I had 9 crystals of space group R-3c and wanted one with a band gap of 1.9 eV, give or take 0.2 eV. Using LDA in CP2K, I calculated the band gap for one candidate after another. The geometries were relaxed beforehand, using PBE.

Each candidate's mean atomic mass was available before the search:

```
candidate  mean atomic mass (u)
Cr2O3                     30.40
LaGaO3                    51.33
Ni2O3                     33.08
In2O3                     55.53
Al2O3                     20.39
TlFeO3                    61.64
Zr3N2                     60.34
YAlO3                     32.78
Ga2O3                     37.49
```

To pick the next candidate, I leaned on a pattern seen in earlier results for crystals of space group R-3c: where the mean atomic mass is higher, the band gap is mostly smaller.

1. I started with TlFeO3, which gives 0.0 eV.
2. The result is below the target, so I picked LaGaO3, whose mean atomic mass is lower at 51.33 u. It gives 3.1 eV.
3. A straight line through the last two results puts the target at a mean atomic mass of about 55.32 u. Of the remaining candidates, In2O3 comes nearest (55.53 u), and it gives 0.7 eV.

After three runs, the search ends without a match. Going by the results so far and the rule I used to steer the search, the crystal I was after should have a mean atomic mass between 51.33 u and 55.53 u. Yet none of the candidates I had not tried falls in that range. The closest I came was In2O3, at 0.7 eV.